At which share of Cd replaced by Zn does the density of K2Cd2O3 (P2_1/c) come to 4.49 g/cm³, within 0.02 g/cm³? Calculations with PBE+D3(BJ) in CP2K 2026.2 answer this. The set of permitted settings is 0, 25, 50, 75 and 100 %. Runs outside this set are not possible.

Run 1 at 75 %: 4.16 g/cm³. The result is below the target. A second run at 25 % is needed to see which way to go, and it gives 4.39 g/cm³.

A straight line through the last two runs reaches the target at about 3 %. The nearest available setting is 0 %, which gives 4.49 g/cm³. This satisfies the tolerance, so no further runs are needed. Total: three runs.